Screening of films with (111) faces for a wanted surface energy

Which of 15 films with (111) faces has a surface energy of 2.39 J/m², within 0.10 J/m², is determined with PBEsol in GPAW 26.7.0, the surface energy being calculated for one candidate at a time.

The mean nearest-neighbour distance of each candidate is known from earlier calculations and is listed below.

| candidate | crystal structure | film | mean nearest-neighbour distance (Å) |
|---|---|---|---|
| NbCo3(111) | Cu3Au type | 10.3 Å | 2.49 |
| Al3Rh(111) | Cu3Au type | 11.1 Å | 2.63 |
| ScIn3(111) | Cu3Au type | 5.1 Å | 2.99 |
| Te(111) | Pm-3m | 14.5 Å | 3.05 |
| Cs2SnBr6(111) | Fm-3m | 18.7 Å | 2.88 |
| YIn3(111) | Cu3Au type | 10.5 Å | 3.16 |
| Mn3Ge(111) | Cu3Au type | 8.3 Å | 2.48 |
| TaCo3(111) | Cu3Au type | 6.2 Å | 2.49 |
| Ta3Cu(111) | Cu3Au type | 4.6 Å | 2.72 |
| LuIn3(111) | Cu3Au type | 7.8 Å | 3.13 |
| AlNi3(111) | Cu3Au type | 8.1 Å | 2.45 |
| Nb3Sn(111) | Cu3Au type | 7.2 Å | 2.86 |
| Cs2GeI6(111) | Fm-3m | 19.6 Å | 3.03 |
| Rh(111) | fcc | 15.3 Å | 2.66 |
| Mo(111) | bcc | 3.6 Å | 2.48 |

The choice is guided by earlier results for films with (111) faces, in which those with a larger mean nearest-neighbour distance mostly have a lower surface energy. Mo(111) is calculated first and yields 3.36 J/m². As the value is too high, Rh(111) is calculated next, its mean nearest-neighbour distance being larger at 2.66 Å. The result is 2.37 J/m². The target value of 2.39 J/m² is reached with this crystal, after two runs in total.